I search for the share of Ag replaced by Na at which the mean nearest-neighbour distance of LiAg3O2 (Ibam) comes to 2.1683 Å, accepting a deviation of 0.0030 Å. Each run is a MACE-MPA-0 calculation in MACE. Only the following settings can be computed: 0, 33.3, 66.7, 83.3 and 100 %.

At 0 % I obtain 2.1028 Å. Starting from the extreme setting gave a value that is too low, so I move inward to 33.3 %. The result is 2.1155 Å. The direction was right, the step too small, so I try 66.7 % further on, which gives 2.1287 Å.

That moved toward the target but fell short. I continue to 83.3 % and get 2.1397 Å. The result improved but is not there yet, so I continue in the same direction to 100 %, finding 2.1686 Å. The result lies within the tolerance, and I end the search.